Among 12 mercury-doped crystals, one with a change in volume per atom of -0.62 % within 0.06 % is sought. PBE+D3(BJ) calculations in GPAW, one candidate at a time.

Earlier calculations give the distance to the site's neighbours of each candidate:

```json
[
  {"candidate": "Ga4TeSe3", "crystal structure": "P3m1", "defect": "Hg-doped, cell of 32 atoms", "mean distance to neighbours (Å)": 2.773},
  {"candidate": "Ga2Tl2TeSe3", "crystal structure": "P3m1", "defect": "Hg-doped, cell of 32 atoms", "mean distance to neighbours (Å)": 2.679},
  {"candidate": "Ga2SeS", "crystal structure": "P-6m2", "defect": "Hg-doped, cell of 32 atoms", "mean distance to neighbours (Å)": 2.629},
  {"candidate": "AlGa5As6", "crystal structure": "P3m1", "defect": "Hg-doped, cell of 36 atoms", "mean distance to neighbours (Å)": 2.604},
  {"candidate": "Ga2TeSe", "crystal structure": "P-6m2", "defect": "Hg-doped, cell of 32 atoms", "mean distance to neighbours (Å)": 2.753},
  {"candidate": "VSbS4", "crystal structure": "P-6m2", "defect": "Hg-doped, cell of 24 atoms", "mean distance to neighbours (Å)": 2.634},
  {"candidate": "Ga4Se3S", "crystal structure": "P3m1", "defect": "Hg-doped, cell of 48 atoms", "mean distance to neighbours (Å)": 2.582},
  {"candidate": "GaInTe2", "crystal structure": "P-6m2", "defect": "Hg-doped, cell of 32 atoms", "mean distance to neighbours (Å)": 2.820},
  {"candidate": "Ga2In2Se3S", "crystal structure": "P3m1", "defect": "Hg-doped, cell of 32 atoms", "mean distance to neighbours (Å)": 2.632},
  {"candidate": "GaInTeSe", "crystal structure": "P-6m2", "defect": "Hg-doped, cell of 32 atoms", "mean distance to neighbours (Å)": 2.822},
  {"candidate": "GaInSe2", "crystal structure": "P6_3mc", "defect": "Hg-doped, −1.5% biaxial strain in the (0001) plane, cell of 32 atoms", "mean distance to neighbours (Å)": 2.683},
  {"candidate": "GaIn3Te2Se2", "crystal structure": "P3m1", "defect": "Hg-doped, cell of 32 atoms", "mean distance to neighbours (Å)": 2.819}
]
```

For mercury-doped crystals, earlier results link a larger distance to the site's neighbours mostly to a smaller change in volume per atom. The choice of candidates follows this. For Hg-doped Ga4TeSe3, the first candidate, change in volume per atom is 0.10 %. Above the target, so a larger distance to the site's neighbours is tried next. Hg-doped GaInTeSe, at 2.822 Å, gives -1.26 %. A straight line through the last two results gives a distance to the site's neighbours of about 2.799 Å. The nearest candidate left, Hg-doped GaIn3Te2Se2 with 2.819 Å, gives -1.04 %. The results and the search rule point to a distance to the site's neighbours between 2.773 Å and 2.819 Å. No untried candidate falls inside that range, so the search stops here. The closest was Hg-doped GaIn3Te2Se2, at -1.04 %.